Which of 13 crystals that contain zinc has a longitudinal speed of sound of 3.001 km/s, within 0.100 km/s? The longitudinal speed of sound is calculated for one candidate at a time with PET-OMat-S+D3(BJ) in UPET.

Known values of mean atomic mass for the candidates:

| candidate | mean atomic mass (u) |
|---|---|
| Mg3ZnO4 (P4/mmm) | 25.29 |
| Zn3TeS2 (P3m1) | 64.64 |
| Mg5ZnHg2Se4S4 (P1) | 64.51 |
| ZnCdHgTe3 (P3m1) | 126.86 |
| Zn4TeSe2S (P-42m) | 72.39 |
| Y4MgZnS8 (F-43m) | 50.13 |
| Zn4Te3Se (P-43m) | 90.41 |
| Zn3CdTe2SeS (P3m1) | 84.35 |
| ZnAlInSe4 (I-4) | 74.72 |
| Zn4Te3S (Cm) | 84.55 |
| LiZnP (half-Heusler) | 34.43 |
| Zn3Cd3Te4S2 (Pm) | 92.32 |
| Zn2Hg3Te4Se (Cm) | 132.19 |

For crystals that contain zinc, the longitudinal speed of sound mostly falls as the mean atomic mass rises. Earlier results show this. The choice of the next candidate follows it. First candidate: Zn4Te3Se, with a longitudinal speed of sound of 3.748 km/s. Above the target. The search turns to Zn3Cd3Te4S2, whose mean atomic mass is 92.32 u, a higher value. Its result is 3.609 km/s. This is too high. A crystal with a higher mean atomic mass is next: ZnCdHgTe3, with 126.86 u. It gives 3.049 km/s. That is close enough to 3.001 km/s. This crystal is the one looked for.